Which strain along [1-100] under uniaxial stress gives ScGaInN3 (P3m1) a band gap of 0.80 eV, to within 0.01 eV? This is determined by calculations with PBEsol in GPAW. Structure relaxation was done separately, with PBE, before these calculations. No settings other than 0, +0.75, +1.5 and +2.25 % can be run.

A first calculation at 0 % yields 0.87 eV. Because the first run sat at the edge of the range and its value was too high, the search can only move in one direction. +0.75 % is next and yields 0.84 eV.

A straight line through the last two runs reaches the target at about +1.75 %. The nearest available setting is +1.5 %, which gives 0.80 eV. This is within the tolerance, and the search ends after three runs.